# Finding a crystal with a target formation energy among crystals of four elements

Our question is which of 11 crystals of four elements has a formation energy of -3.1847 eV/atom, allowing a tolerance of 0.1000 eV/atom. We calculate the formation energy with r2SCAN in VASP 6.6.1, one candidate after another.

We can draw on earlier calculations here, since they give the mean nearest-neighbour distance of every candidate. The table that follows summarizes them.

| candidate | structure | mean nearest-neighbour distance (Å) |
|---|---|---|
| La2YAlO6 | P2_1 | 2.02 |
| GaIn2Sb2As | P3m1 | 2.66 |
| ScInGeO | R-3m | 2.34 |
| Al2Ga2InN5 | R3m | 1.93 |
| ZnAg2SnS4 | I-4 | 2.40 |
| TiTa2NbC4 | P2/m | 2.21 |
| Zn2NiCuS8 | P-1 | 2.18 |
| Ba3Ti2SnO9 | Cmmm | 2.16 |
| Al3Ga3In2As8 | C2 | 2.47 |
| AlIn2SbN2 | Imm2 | 2.17 |
| Hg2Pb4SeS5 | P3m1 | 2.71 |

For crystals of four elements, earlier results suggest that a larger mean nearest-neighbour distance usually goes together with a higher formation energy. This gives us a useful hint about which candidate to try next.

The first candidate is La2YAlO6, and the calculation gives a formation energy of -3.7305 eV/atom.

To bring the value up toward the target, we pick a crystal with a larger mean nearest-neighbour distance, namely Ba3Ti2SnO9 with 2.16 Å. It yields -3.1326 eV/atom.

This crystal therefore meets the target of -3.1847 eV/atom within the tolerance, and the search stops after two runs.